Calculations with PBEsol in VASP are used to find the pressure that brings the lattice parameter b of B4AsP2N (Amm2) to 6.1966 Å within 0.0060 Å. Only the following settings can be evaluated: 0, 4, 8 and 12 GPa.

The search begins at 0 GPa, which gives 6.2351 Å. At this stage the result is too high. It is known that pressure usually shortens the lattice parameters. The search therefore moves to 4 GPa, where the value is 6.1951 Å. This satisfies the tolerance, and the search is concluded. Interpolated between the runs, the setting for exactly 6.1966 Å is about 3.85 GPa.